The minimum direct gap of films that contain gallium and the search for a target value

The task was to find which of 16 films that contain gallium had a minimum direct gap of 2.88 eV, within 0.08 eV. The minimum direct gap was calculated with r2SCAN in VASP 6.6.1 for one candidate at a time.

For each candidate, the mean nearest-neighbour distance was known from earlier calculations. The values were as follows.

| candidate | crystal structure | film | mean nearest-neighbour distance (Å) |
|---|---|---|---|
| AgGaS2(110) | I-42d | 8.2 Å | 2.30 |
| AlGa2As2P(010) | Cm | 5.9 Å | 2.38 |
| Ga3In2As4P(11-20) | R3m | 8.2 Å | 2.45 |
| GaB2N3(100) | Imm2 | 8.2 Å | 1.59 |
| Ga3As2P(010) | Imm2 | 17.8 Å | 2.39 |
| GaIn4As5(100) | I-4 | 19.0 Å | 2.58 |
| AlGaAsN(11-20) | R3m | 7.1 Å | 2.00 |
| Ga2InP3(110) | Cmc2_1 | 11.6 Å | 2.37 |
| GaAs(11-20) | wurtzite | 6.1 Å | 2.43 |
| Ga2InAsP2(010) | Cm | 4.0 Å | 2.35 |
| Al2GaSb3(010) | Imm2 | 19.6 Å | 2.66 |
| Ga3Sb2As(010) | Imm2 | 12.7 Å | 2.52 |
| GaTlSe2(100) | I4/mcm | 11.9 Å | 2.63 |
| Al4GaAsP4(010) | Cm | 3.9 Å | 2.29 |
| GaCuS2(110) | I-42d | 3.8 Å | 2.21 |
| GaInSb2(11-20) | R3m | 6.7 Å | 2.70 |

Earlier results showed a trend for films that contain gallium: those with a larger mean nearest-neighbour distance mostly had a smaller minimum direct gap. This guided which candidate was tried.

The search began with Ga3In2As4P(11-20). Its minimum direct gap came out as 1.51 eV. To bring the value up, a candidate with a smaller mean nearest-neighbour distance was needed. The choice was AlGaAsN(11-20), at 2.00 Å, and its result was 0.76 eV. For AlGaAsN(11-20), the result went the wrong way, against the rule of thumb. The mean nearest-neighbour distance was therefore not the whole story, and the search continued. Since the result was below the target, I moved to a smaller mean nearest-neighbour distance and took GaB2N3(100) (1.59 Å). This gave 2.87 eV. This identified the crystal that had been sought, so no more candidates were checked.